Which share of Mg replaced by Zn gives MgF2 (rutile) a volume per atom of 12.118 Å³? The tolerance is 0.050 Å³. Runs with SevenNet-l3i5 in SevenNet settle this. Each run must use one of the settings 0, 25, 50, 75 and 100 %.

The first run, at 0 %, gives 11.298 Å³.

The opening run used the extreme setting at one end. Its value lay below the target. The remaining candidates all lie on one side of it. Of these, 50 % comes next. It yields 11.766 Å³.

The value moved toward the target without reaching it. The next setting is 75 %. It yields 11.995 Å³.

A straight line through the two latest points reaches the target at roughly 88 %. The setting 100 % comes closest. The run there gives 12.228 Å³.

The results for 75 % and 100 % straddle 12.118 Å³. The two settings are neighbours, so no setting lies between them. Neither result is close enough. The closest setting is 100 %, with a value of 12.228 Å³. The target would be reached at about 88 % on a straight line.